Searching among crystals of space group C2 for a chosen band gap

This section searches 11 crystals of space group C2 for one with a band gap of 1.1 eV, to within 0.1 eV. Candidates are calculated one at a time with PBEsol in VASP.

Earlier calculations provide the mean nearest-neighbour distance of each candidate, and the table below summarises them.

| candidate | mean nearest-neighbour distance (Å) |
|---|---|
| MgZnCd4O6 | 2.0461 |
| AlIn4Sb2As3 | 2.5955 |
| ZnSiSbAs | 2.4573 |
| CsLiMn3O6 | 1.9759 |
| KAgSb2S4 | 2.5299 |
| Ga2In3Sb5 | 2.7027 |
| Ga4Ag2As2Se3S | 2.4198 |
| LaYSi2O7 | 1.7577 |
| BiSbS3 | 2.5633 |
| Al2GaIn2N5 | 1.9514 |
| GeSn3Se8 | 2.4754 |

For crystals of space group C2, it is known from earlier results that the mean nearest-neighbour distance and the band gap mostly move in opposite directions: those with a larger mean nearest-neighbour distance tend to have a smaller band gap. This served as a guide in choosing.

For AlIn4Sb2As3, the first candidate, the band gap is 0.0 eV. The value falls short of the target, and the search therefore moves to a smaller mean nearest-neighbour distance. For Ga4Ag2As2Se3S, with a mean nearest-neighbour distance of 2.4198 Å, the result is 0.0 eV. This is too low, so a crystal with a smaller mean nearest-neighbour distance is tried next: MgZnCd4O6, whose mean nearest-neighbour distance is 2.0461 Å. It gives 0.2 eV. As this is below the target, the next candidate is LaYSi2O7, whose mean nearest-neighbour distance of 1.7577 Å is smaller. Its calculation yields 4.8 eV. The last two results define a straight line that reaches the target at a mean nearest-neighbour distance of about 1.9897 Å. Of the candidates not yet calculated, CsLiMn3O6 (1.9759 Å) is closest, and its result is 1.1 eV. The search is complete with CsLiMn3O6, which reaches 1.1 eV and so meets the target of 1.1 eV after five runs.